### Tuning the minimum direct gap of NaBF4 (Cmcm) by thickness of a film with (001) faces

I wanted to know at which thickness of a film with (001) faces the minimum direct gap of NaBF4 (Cmcm) reaches 8.20 eV, within 0.01 eV. I answered this with calculations using PBE in CP2K. The crystal structures come from an earlier relaxation with r2SCAN. My runs can be set up at 3.4, 6.9, 10.3 and 13.7 Å and nowhere else.

I started at 6.9 Å, which gives 8.13 eV.

The value is too low. With a single run the direction is not yet clear, so I tried 10.3 Å next, which gives 8.20 eV. With this result the search is finished, after two runs in total.